We look among 10 crystals that contain selenium for a minimum direct gap of 2.1 eV within 0.1 eV, calculating one candidate after another with PBE+SOC in SIESTA. The geometries come from an earlier relaxation with PBEsol.

The mean atomic mass, already known, is listed for each candidate:

```
candidate      structure  mean atomic mass (u)
Li2Se       antifluorite                 30.95
ZnCdSe2             P3m1                 83.93
Bi2SeO2           I4/mmm                105.79
CdSnSe2              R3m                 97.27
In4SeS3               Pm                 79.30
MgCdSe2             P3m1                 73.66
Ga4SeS3               Pm                 56.76
Al4SeS3               Pm                 35.38
Sn4Se3S           P4/mmm                 92.98
Mg6TeSe2S3            Cm                 43.96
```

The choice is guided by earlier results for crystals that contain selenium: a higher mean atomic mass mostly means a smaller minimum direct gap.

First: Bi2SeO2, giving 1.1 eV. Too low. Next is MgCdSe2, whose mean atomic mass is lower (73.66 u). Result: 1.5 eV. Below the target, so a lower mean atomic mass is needed: Ga4SeS3, at 56.76 u, gives 2.1 eV. This is the crystal sought. The search took three runs.